I wanted to find the biaxial strain in the (0001) plane at which SiC (P6_3mc) had a minimum direct gap of 4.05 eV, to within 0.02 eV, and ran HSE06@PBE calculations in GPAW to find it. I used structures that had been relaxed beforehand with PBE. The calculations could only be run at 0, +1.5, +3 and +4.5 %.

The starting point was 0 %, and the run there gave 4.41 eV. The result from the first run, made at an end setting, was too high. Because no setting existed past that end, the search could only continue in one direction, and +3 % gave 4.24 eV.

Right direction, not far enough. The next run, further along at +4.5 %, gave 4.06 eV. With that run inside the tolerance, the search was complete after three runs.